The task is to find which of 13 crystals that contain selenium has an elastic constant C33 of 58.5 GPa, to within 3.0 GPa. We work through the candidates one by one. The calculations use SevenNet-l3i5 in SevenNet.

Below is the volume per atom of each candidate. These numbers are from earlier calculations.

| candidate | volume per atom (Å³) |
|---|---|
| Hg7SeS6 (R3m) | 27.6 |
| Cu2HgSnSe4 (I-4) | 25.5 |
| ZrMoSe8 (P422) | 23.9 |
| Mg2Zn5SeS6 (R3m) | 21.5 |
| InTlSeS (R3m) | 26.3 |
| Gd8Se3SO8 (P-3m1) | 18.1 |
| Cd5PbSe3S3 (P3m1) | 29.6 |
| Na2AlBSe4 (I-4) | 24.0 |
| CaRuSeO2 (P4/mmm) | 16.3 |
| Cd4TeSe3 (P3m1) | 31.5 |
| Mg6Te4SeS (P3) | 31.1 |
| Zn2Hg2TeSe2S (R3m) | 27.6 |
| Ti5Se4 (I4/m) | 18.5 |

Among crystals that contain selenium, a larger volume per atom mostly goes with a lower elastic constant C33. This is known from earlier results. It guided my choice.

Our first candidate is ZrMoSe8, with a calculated elastic constant C33 of 75.5 GPa. The value is too high, so the next crystal needs a larger volume per atom. We try InTlSeS (26.3 Å³) and get 65.3 GPa. That value is too high. We move to a larger volume per atom and take Hg7SeS6, whose volume per atom is 27.6 Å³. The result is 73.4 GPa. The result for Hg7SeS6 moved away from the target. This goes against the rule of thumb. So volume per atom is not all that counts. We continue the search. Since the result is too high, we look for a larger volume per atom. Cd5PbSe3S3 has 29.6 Å³. Its result is 69.8 GPa. The result is above the target. The next candidate should have a larger volume per atom. We choose Mg6Te4SeS, at 31.1 Å³. It gives 56.6 GPa. This result is within the tolerance, so the search is over. This is the crystal we wanted.